Finding the biaxial strain in the (010) plane that gives Mg2ZnO3 (Immm) the band gap we want

Our task is to find the biaxial strain in the (010) plane at which Mg2ZnO3 (Immm) has a band gap of 2.86 eV, within 0.02 eV. We shall do this by running PBE calculations in VASP 6.6.1. Runs are possible at -2, -1, 0, +1 and +2 %, and at no other settings in between or beyond these.

A first run at 0 % returns 2.67 eV. Since the result is too low and one point tells us nothing about the direction, we add a run at +1 %. This gives 2.56 eV. A linear estimate from the last two runs points to about -1.7 %. The nearest setting we can use is -2 %, and it gives 2.86 eV. This is near enough to 2.86 eV, so we stop after three runs.